At which share of Y replaced by Zr does the density of YB2 (P6/mmm) reach 5.70 g/cm³, within 0.05 g/cm³? We answer this with calculations using PBEsol in VASP. The runs are limited to 0, 25, 50, 75 and 100 %.

We begin with 75 %. This gives 5.93 g/cm³. Too high so far. A single run cannot show the direction. We therefore try 100 %, which gives 6.19 g/cm³. Draw a straight line through the last two results. It meets the target near 53 %. The closest setting we can use is 50 %, which gives 5.67 g/cm³. This value is close enough to the target. No further runs are needed.